# Matching a wanted maximum zone-centre phonon frequency without LO shift within crystals of space group R3 that contain oxygen

Target: maximum zone-centre phonon frequency without LO shift of 562.5 cm⁻¹ ± 5.0 cm⁻¹ among 8 crystals of space group R3 that contain oxygen. Candidates are calculated one by one with MACE-MPA-0+D3(BJ) in MACE.

From earlier calculations, the volume per atom of each candidate is known:

```
candidate  volume per atom (Å³)
LaYScAlO6                  11.8
Li2TaSbO6                  11.2
Li2TaPO6                    9.5
GaBi3O6                    14.7
Li2TaAsO6                  10.4
Sc2AlGaO6                  10.4
Ga2InBiO6                  11.7
MgHf2ZnO6                  11.6
```

For crystals of space group R3 that contain oxygen, earlier results link volume per atom and maximum zone-centre phonon frequency without LO shift: where the volume per atom is larger, the maximum zone-centre phonon frequency without LO shift is mostly lower. This sets the order of the search.

Run 1, Li2TaPO6: 828.1 cm⁻¹.

The result is too high. Moving to a larger volume per atom, GaBi3O6 at 14.7 Å³ gives 564.0 cm⁻¹.

The result is close enough to 562.5 cm⁻¹, and the search ends with this crystal.